# Matching a target density in Sn (diamond) by varying the biaxial strain in the (001) plane

The density of Sn (diamond) is to be brought to 5.77 g/cm³, within 0.01 g/cm³. The required biaxial strain in the (001) plane is found by runs with GFN1-xTB, done in tblite 0.8.0. Available settings: -3, -2, -1 and 0 %. No other settings can be run.

The search is started at 0 %. The result is 5.73 g/cm³.

The present value is too low. The side to search is set by a known relation: stretching a crystal usually lowers its density. Accordingly -2 % is used. It yields 5.81 g/cm³.

The last two runs are joined by a straight line. It meets the target at about -1.0 %. At -1 %, the nearest setting, 5.77 g/cm³ is found.

The tolerance is met, so no further runs are needed.